### Adjusting the pressure to give Ni2SiGe (Heusler) a chosen mean nearest-neighbour distance

The question here is at which pressure the mean nearest-neighbour distance of Ni2SiGe (Heusler) reaches 2.4501 Å, within 0.0020 Å. Calculations with r2SCAN in VASP answer it. Since the calculations can only be done at 0, 4, 8 and 12 GPa, the question really comes down to which of these settings gets closest.

Starting at 4 GPa, the value is 2.4659 Å. The current result is too high, and pressure usually brings the atoms closer together. Putting those two together, the next setting to try was 12 GPa. It gave 2.4348 Å. The last two points, joined by a straight line, hit the target at about 8.1 GPa. The nearest setting to that is 8 GPa, which comes out at 2.4496 Å. That is within the tolerance, so the search stops here.